Which of the 12 bismuth-doped crystals reaches a change in volume per atom of 1.959 %, within 0.100 %, follows from calculations with PBEsol in GPAW, run for one candidate at a time.

Earlier calculations give the distance to the site's neighbours of each candidate, as the following table lists.

| candidate | crystal structure | defect | mean distance to neighbours (Å) |
|---|---|---|---|
| Pb4Se3S | Pm-3m | Bi-doped, cell of 32 atoms | 2.9722 |
| Si | diamond | Bi-doped, cell of 32 atoms | 2.6418 |
| Ga3CuAs2Te2 | P-4m2 | Bi-doped, cell of 32 atoms | 2.6657 |
| Si3Ge2SnC2 | P3m1 | Bi-doped, cell of 32 atoms | 2.5527 |
| Si5Ge | C2/m | Bi-doped, cell of 36 atoms | 2.6538 |
| Si9Ge5 | R3m | Bi-doped, cell of 42 atoms | 2.6856 |
| PtSn2 | fluorite | Bi-doped, cell of 24 atoms | 2.8823 |
| Si2Ge3C | P3m1 | Bi-doped, cell of 24 atoms | 2.6213 |
| Ge2TeS | Pm | Bi-doped, −1% biaxial strain in the (001) plane, cell of 32 atoms | 2.9032 |
| SrAgSF | P4/nmm | Bi-doped, cell of 32 atoms | 2.6861 |
| MgZn2Cd3Te6 | P3m1 | Bi-doped, cell of 36 atoms | 2.8074 |
| AlGa2As3 | Imm2 | Bi-doped, +0.75% biaxial strain in the (001) plane, cell of 30 atoms | 2.6568 |

Earlier results for bismuth-doped crystals show that those with a larger distance to the site's neighbours mostly have a smaller change in volume per atom. This guides the choice of candidates. The first result, for Bi-doped Si3Ge2SnC2, is 3.800 %. Too high. A candidate with a larger distance to the site's neighbours follows, namely Bi-doped MgZn2Cd3Te6 at 2.8074 Å, and yields 0.288 %. A linear estimate from the last two results places the target near a distance to the site's neighbours of 2.6862 Å. The closest candidate left is Bi-doped SrAgSF, at 2.6861 Å, which yields 0.306 %. Too low. A candidate with a smaller distance to the site's neighbours follows, namely Bi-doped Si2Ge3C at 2.6213 Å, and yields 3.243 %. A straight line through the last two results reaches the target at a distance to the site's neighbours near 2.6496 Å. Nearest among those left is Bi-doped Si5Ge (2.6538 Å), with a result of 1.625 %. By a linear estimate, the target corresponds to a distance to the site's neighbours of about 2.6471 Å. Of the candidates left, Bi-doped Si with 2.6418 Å comes closest and returns 1.990 %. Bi-doped Si gives 1.990 % and thus meets the target. This ends the search after six runs.